Crystals of space group R-3c screened for band gap

Goal: find, among 15 crystals of space group R-3c, a crystal whose band gap is within 0.200 eV of 4.424 eV. The band gap of each candidate is calculated separately with WC in FLEUR MaX-R8.1. The geometries come from a prior relaxation with PBE. The mean atomic mass of each candidate is already known and listed below.

```
candidate,mean atomic mass (u)
LiNbO3,29.57
LiBiO3,52.78
Bi2O3,93.19
LaGaO3,51.33
Sc2O3,27.58
AlF3,20.99
Y2O3,45.16
Tl2O3,91.35
Lu2O3,79.59
GaF3,31.68
LaAlO3,42.78
RuH3,26.02
YAlO3,32.78
Al2O3,20.39
Ga2O3,37.49
```

The search draws on a trend seen earlier for crystals of space group R-3c: a higher mean atomic mass mostly comes with a smaller band gap.

Candidate 1, Ga2O3, yields 2.290 eV.

The result falls short of the target. Moving to a lower mean atomic mass, we take AlF3 (20.99 u), which gives 7.567 eV.

Joining the last two results by a straight line gives a mean atomic mass of roughly 30.82 u. Among those left, GaF3 is nearest at 31.68 u. It yields 4.558 eV.

With this result the crystal in question is found, after three runs.